The search covers 15 crystals that contain niobium. Target: a Young's modulus of 305.1 GPa, within 10.0 GPa. Each candidate is calculated in turn, with PET-OMat-S in UPET. Earlier calculations supply the formation energy for each candidate. The table below gives them.

| candidate | formation energy (eV/atom) |
|---|---|
| TiTaNbMo3 (Cmm2) | −0.069 |
| TaNbP4 (Cm) | −0.627 |
| ScNbSi4 (I4/mmm) | −0.192 |
| TaNbPt6 (P4/mmm) | −0.559 |
| Na2TaNbN4 (C2/m) | −0.868 |
| Ta2Nb2WP5 (R-3m) | −0.327 |
| HfTiTa2Nb2C6 (P3m1) | −0.731 |
| Nb3AlCu2 (P4/mmm) | −0.051 |
| HfNb3N4 (C2/m) | −1.248 |
| Ta7NbC8 (C2/m) | −0.626 |
| Ti2Nb2VN5 (I4mm) | −1.272 |
| Zr2NbCN2 (P-3m1) | −1.254 |
| HfNbGe2 (R-3m) | −0.358 |
| NbGa2Ni9 (P4/mmm) | −0.307 |
| NbCrW2P2 (P4mm) | −0.260 |

Earlier results for crystals that contain niobium show a trend. Those with a higher formation energy mostly have a lower Young's modulus. This guides the choice.

First up: HfNb3N4, with a calculated Young's modulus of 406.9 GPa. That is too high. The next candidate has a higher formation energy: HfTiTa2Nb2C6, at −0.731 eV/atom. It gives 440.8 GPa. Against expectation, HfTiTa2Nb2C6 moved the result away from the target. The formation energy does not explain everything. To lower the result, NbCrW2P2 is chosen for its higher formation energy of −0.260 eV/atom. It gives 301.7 GPa. This is the crystal sought. The search ends after three runs.